### The bulk modulus of crystals that contain magnesium and the closest match to a target

The task is to find, among 9 crystals that contain magnesium, one with a bulk modulus of 71 GPa within 5 GPa. Candidates are calculated one by one with PET-OMat-S in UPET. From earlier calculations, the candidates have the following values of mean nearest-neighbour distance:

```
candidate,mean nearest-neighbour distance (Å)
MgGeSeS (R3m),2.6755
Mg6TeSe4S (P3m1),2.5829
Mg6Te5S (Cm),2.6997
Mg2SiGeP4 (I-4),2.3487
Mg2Co3Ni3C2 (P-4m2),2.0472
MgF2 (P6_3/mmc),1.9433
MgHgS2 (R3m),2.5025
Mg3FeB8 (Cmmm),1.9567
SrEuMg4Sb4 (P2/m),2.9828
```

Earlier results for crystals that contain magnesium show that those with a larger mean nearest-neighbour distance mostly have a lower bulk modulus. This guides the choice among the candidates.

The calculation for MgHgS2 comes first and yields 52 GPa. Since the value lies below the target, Mg2SiGeP4 is chosen next for its smaller mean nearest-neighbour distance of 2.3487 Å. It yields 67 GPa. Its result meets the target of 71 GPa within the tolerance, and the search among the crystals ends.